### Finding the pressure at which Zn (hcp) reaches a target shortest interatomic distance

To locate the pressure at which Zn (hcp) attains a shortest interatomic distance of 2.617 Å within 0.003 Å, we performed PBEsol calculations in the unnamed plane-wave code at several settings. Within the present set of calculations, the setting can take only the values -1, 0, 0.7, 1.5, 3, 5 and 10 GPa, and values in between are not accessible.

We begin at 0 GPa, where the calculation yields 2.636 Å. As the current result is too high and pressure usually brings the atoms closer together, the search continues on the side this indicates, with 0.7 GPa. That run gives 2.631 Å. Drawing a straight line through the two most recent results, we estimate that the target is reached near 2.66 GPa. We therefore run at 3 GPa, the closest available setting, and obtain 2.617 Å. The target of 2.617 Å is thus met within the tolerance, which concludes the search.